# Search for a target change in volume per atom among point defects in crystals that contain phosphorus

The search covers 13 point defects in crystals that contain phosphorus, with the goal of a change in volume per atom of -3.9 % to within 0.1 %. Candidates are calculated one by one with GFN1-xTB as implemented in tblite 0.8.0. For each candidate, the distance to the site's neighbours has already been calculated. These values are given in the table that follows.

| candidate | crystal structure | defect | mean distance to neighbours (Å) |
|---|---|---|---|
| AlGaAsP | Pmm2 | 12.5% Zn | 2.542 |
| In5As4P | R3m | S-doped, cell of 30 atoms | 2.608 |
| Al3Ga2InAs3P3 | Cm | S-doped, cell of 36 atoms | 2.509 |
| Ga2InP3 | Cm | 11.1% Mg, −3.6% biaxial strain in the (11-20) plane | 2.402 |
| Al3Ga3As4P2 | P3m1 | 16.7% Si | 2.359 |
| AlGa2InP4 | P-42m | Ge-doped, cell of 32 atoms | 2.413 |
| AlGaIn3P5 | R3m | Hg-doped, cell of 40 atoms | 2.623 |
| Al5GaAs2P4 | Cm | 12.5% C | 2.100 |
| AlInP2 | R3m | Si-doped, cell of 28 atoms | 2.270 |
| AlIn4P5 | R3m | 8.33% Zn | 2.508 |
| GaInP2 | P-4m2 | Sn-doped, cell of 32 atoms | 2.567 |
| AlInAsP | R3m | Ge-doped, +3% biaxial strain in the (0001) plane, cell of 28 atoms | 2.577 |
| Ga4As3P | P-43m | S-doped, cell of 32 atoms | 2.525 |

Earlier results for point defects in crystals that contain phosphorus indicate that the distance to the site's neighbours and the change in volume per atom mostly rise together. Candidates with a larger distance to the site's neighbours are therefore expected to have a larger change in volume per atom.

1. The search begins with Si-doped AlInP2, and the calculation gives -1.9 %.
2. Since the result is above the target, a crystal with a smaller distance to the site's neighbours is chosen next. This is Al5GaAs2P4 with 12.5% C, whose distance to the site's neighbours is 2.100 Å, and its result is -3.9 %.

This crystal meets the target of -3.9 % within the tolerance, and the search ends after two runs.